The target is a volume per atom of 17.67 Å³ for Si (Ia-3), within 0.06 Å³, and the setting to find is the pressure. The runs used PBEsol in the unnamed plane-wave code. We can only run the calculations at -2, -1, 0, 0.3, 0.7, 1.5, 3, 5, 7.5 and 10 GPa.

The first run, at 10 GPa, gives 16.41 Å³.

The value so far is too low. Since pressure lowers the volume per atom, the next run was 7.5 GPa, which gave 16.75 Å³.

The linear estimate from the last two runs is about 0.74 GPa. The closest setting available is 0.7 GPa, giving 17.85 Å³.

A straight line through the last two runs reaches the target at about 1.81 GPa. The nearest available setting is 1.5 GPa, which gives 17.70 Å³.

That is close enough to 17.67 Å³, so no further runs are needed.